## Search over strain along [001] under uniaxial stress for the minimum direct gap of ScAlN2 (Cm)

Search over strain along [001] under uniaxial stress for ScAlN2 (Cm). Goal: minimum direct gap = 2.01 eV within 0.05 eV. Runs: PBEsol, SIESTA. Geometry from a prior relaxation with r2SCAN. Runs are available only at -3, -1.5, 0, +1.5 and +3 %.

The first calculation, at +1.5 %, gives 2.85 eV. Too high. One run does not show the direction, so a second run at -1.5 %: 2.28 eV. A line through the last two results gives about -2.9 %. Nearest setting is -3 %, result 1.99 eV. That meets the tolerance. No further runs needed.